# Selecting a crystal from crystals of two elements by its longitudinal speed of sound

To find which of 8 crystals of two elements reaches a longitudinal speed of sound of 6.5 km/s within 0.1 km/s, the candidates are calculated in turn with PET-MAD-S 1.6 in UPET.

For each candidate, the mean nearest-neighbour distance is already known from previous calculations and is listed below.

\begin{tabular}{lr}
\hline
candidate & mean nearest-neighbour distance (Å) \\
\hline
Al5Cu (I4/mcm) & 2.56 \\
NbW (CsCl type) & 2.81 \\
AuSn (CsCl type) & 3.04 \\
CdPt3 (Cu3Au type) & 2.83 \\
ZnTe (P6\_422) & 2.69 \\
MgS (zinc blende) & 2.45 \\
AlRh7 (Fm-3m) & 2.68 \\
YIn3 (Cu3Au type) & 3.26 \\
\hline
\end{tabular}

Among crystals of two elements, a larger mean nearest-neighbour distance has mostly gone with a lower longitudinal speed of sound in earlier results. This trend guides the choice of candidates. For the first candidate, AlRh7, the calculation gives 6.0 km/s. The result is below the target. The search therefore moves to a crystal with a smaller mean nearest-neighbour distance, Al5Cu (2.56 Å), which gives 6.5 km/s. That meets the target of 6.5 km/s within the tolerance, and the search stops after two runs.